### Search of crystals that contain phosphorus for a target bulk modulus

Which of 13 crystals that contain phosphorus has a bulk modulus of 46.1 GPa within 4.0 GPa? Candidates are calculated one at a time with MACE-MPA-0 in MACE 0.3.16. Known mean nearest-neighbour distances of the candidates, from earlier calculations, are as follows.

| candidate | mean nearest-neighbour distance (Å) |
|---|---|
| Al2PN (P3m1) | 2.0282 |
| Ga4InP5 (I-4) | 2.4075 |
| Al4PN3 (Cm) | 1.9725 |
| Al4As3P (P-43m) | 2.4253 |
| Ba4BiPO (I4mm) | 2.8904 |
| Al2In4PN5 (P3m1) | 2.0792 |
| In2BAsP2 (Imm2) | 2.2169 |
| Al2In2SbAs2P (Pm) | 2.4999 |
| AlGa5As5P (P3m1) | 2.4583 |
| Cd2PI (R-3m) | 2.8518 |
| Al2GaInP2N2 (Pm) | 2.0861 |
| Ta3Nb4P7 (C2/m) | 2.4707 |
| Al4GaAs3P2 (I-4m2) | 2.4312 |

Earlier results for crystals that contain phosphorus show that a larger mean nearest-neighbour distance mostly goes with a lower bulk modulus. This guides the choice among crystals that contain phosphorus.

The first candidate is Al4PN3, with a bulk modulus of 147.3 GPa.

The last value is too high. Moving to a larger mean nearest-neighbour distance, the next candidate is Cd2PI, with 2.8518 Å. It gives 46.2 GPa.

This crystal is the one sought. The search is complete.